Target for ZnTe (zinc blende): volume per atom of 31.68 Å³, tolerance 0.30 Å³. The setting varied is share of Zn replaced by Hg. Calculations use Stillinger-Weber in LAMMPS. Only 0, 25, 50, 75 and 100 % are open for calculation.

The first calculation, at 75 %, returns 32.31 Å³. The value is above target. To find the direction, a second run at 50 % gives 30.92 Å³. Between 50 % and 75 % there is no further setting, and neither hits 31.68 Å³ within tolerance. Best result: 75 %, at 32.31 Å³. Interpolating linearly between the two gives about 64 % for the target.